# Search among crystals that contain sulfur for a crystal with the wanted volume per atom

Runs with HSEsol in the unnamed code are made on 10 crystals that contain sulfur, one candidate at a time, to find one with a volume per atom of 22.5 Å³ to within 0.4 Å³. Below, for each candidate, is its mean atomic mass, which is known beforehand.

| candidate | mean atomic mass (u) |
|---|---|
| NbS (NiAs type) | 62 |
| GaCuS2 (I-42d) | 49 |
| WS3 (P4/nmm) | 70 |
| NiS (NiAs type) | 45 |
| CdPbS2 (P4/mmm) | 96 |
| PbS (rock salt) | 120 |
| ZnGaCuS3 (Cm) | 49 |
| Ti2S (P6_3/mmc) | 43 |
| LiAl2AgS4 (I-4) | 37 |
| ScBiS2 (C2/c) | 80 |

Previous results suggest that, for crystals that contain sulfur, the volume per atom is mostly larger where the mean atomic mass is higher. Candidates are picked with this in mind.

We begin with NiS. Its volume per atom is calculated as 12.6 Å³.

That is too low, so a crystal with a higher mean atomic mass is next: CdPbS2, whose mean atomic mass is 96 u. It gives 22.7 Å³.

This crystal is the one sought, and the search ends.